To find the share of Te replaced by S at which HgTe (zinc blende) has a lattice parameter a of 6.41 Å (within 0.03 Å), I ran PET-OMat-S+D3(BJ) calculations in UPET. The set of possible settings is fixed: 0, 25, 50, 75 and 100 %.

Starting at 75 %, the result is 6.08 Å. This falls short of the target. A second run at 50 % is needed to see which way to move, and it gives 6.24 Å. The straight line through the two most recent points crosses the target at about 23 %. Running at 25 %, the nearest option, gives 6.40 Å. That meets the target within the tolerance, and the search ends there.